Matching a wanted band gap within a set of crystals of space group P3m1 that contain sulfur

The question is which of 9 crystals of space group P3m1 that contain sulfur has a band gap of 1.31 eV, within 0.10 eV. We calculate the band gap one candidate at a time, with HSE06 in VASP 6.6.1. The structures used here were not relaxed with the same method. They had been relaxed earlier with r2SCAN. Each candidate's mean atomic mass is known in advance. Here they are.

| candidate | mean atomic mass (u) |
|---|---|
| Mg2Zn4Se3S3 | 53.6 |
| Zn3HgTe2S2 | 89.5 |
| Zn2Cd2TeS3 | 72.4 |
| Zn3TeS2 | 64.6 |
| MgZn2SeS2 | 49.7 |
| La2HSeSF | 68.1 |
| Cd5HgTe3S3 | 103.5 |
| Hg4Se3S | 133.9 |
| Zn2BeSe2S | 55.0 |

In earlier results for crystals of space group P3m1 that contain sulfur, the mean atomic mass and the band gap mostly move in opposite directions: a higher mean atomic mass tends to come with a smaller band gap. This informs which candidate we take. The first candidate is Cd5HgTe3S3, and its band gap comes out as 0.44 eV. Too low. The next candidate, Zn3HgTe2S2, has a lower mean atomic mass of 89.5 u and gives 0.20 eV. The result for Zn3HgTe2S2 moved away from the target, against the rule of thumb, so the mean atomic mass is not all that counts. We continue with the search. We are below the target, so we move to a lower mean atomic mass and take Zn3TeS2 (64.6 u). The result is 1.27 eV. This crystal satisfies the requirement, and we can stop after three runs.